### On the choice of pressure that gives TaNb3Bi4 (Pmm2) a desired lattice parameter c

The question here is at which pressure the lattice parameter c of TaNb3Bi4 (Pmm2) reaches 12.43 Å, within 0.02 Å, and calculations with PBE in GPAW are used to answer it. At our disposal are runs at the settings 0, 1.5, 3 and 6 GPa and at no others, and it is within this set that the answer has to be found.

The search opens with a run at 0 GPa, which gives 12.53 Å.

It is known that pressure usually shortens the lattice parameters. With the current value too high, this fixes the side on which the search must continue, and the run with 1.5 GPa returned 12.44 Å.

The value is within the tolerance, so the search stops at this point.